I tried to identify which of 12 crystals that contain lutetium has a volume per atom matching 18.47 Å³ within 0.40 Å³. For this I ran PBEsol calculations in VASP 6.6.1, one candidate at a time. Since the mean atomic mass was already available for all candidates, I collected it in this table.

```
candidate        structure  mean atomic mass (u)
GdLuO3                P3m1                    76
LuTaGe2O6           P4/mmm                    60
LuYGa2In4             Pmm2                   108
LuNiSb        half-Heusler                   118
Lu2InN3              P-3m1                    84
LuScBiP             P2_1/m                   115
LuInO3                 R-3                    68
LaLuCu2Te2O2          P4mm                    91
Lu4Sb2AsP             P2/m                   131
Lu2CoRuC2             Pmmm                    89
LuYAl2O6            P2_1/c                    41
LuInO3                R-3c                    68
```

My choice was guided by a trend in earlier results for crystals that contain lutetium: those with a higher mean atomic mass mostly also have a larger volume per atom. My first calculation was for LuInO3 (R-3), with a result of 13.16 Å³. Because the result was too low, I looked for a higher mean atomic mass and chose LuYGa2In4 at 108 u. I got 21.80 Å³. A straight line through the last two results puts the target at a mean atomic mass of about 93 u. Of the candidates left, LaLuCu2Te2O2 (91 u) comes nearest, and it gave 18.59 Å³. This crystal matches the target of 18.47 Å³ within the tolerance, which ended my search.